For SiGeN2O (P2_1), the question is which biaxial strain in the (100) plane gives a minimum direct gap of 3.1 eV within 0.1 eV. It is answered with PBEsol calculations, run in SIESTA 5.4.2. Before these calculations, the structures were relaxed with PBE. Runs are possible at -3, -1.5, 0, +1.5 and +3 %, and not at any setting in between.

The first run, at +1.5 %, gives 3.4 eV.
The value is above the target, and a single run does not show which way to go. A second run at +3 % gives 3.1 eV.
This result, 3.1 eV at +3 %, lies within the tolerance, and the search ends after two runs.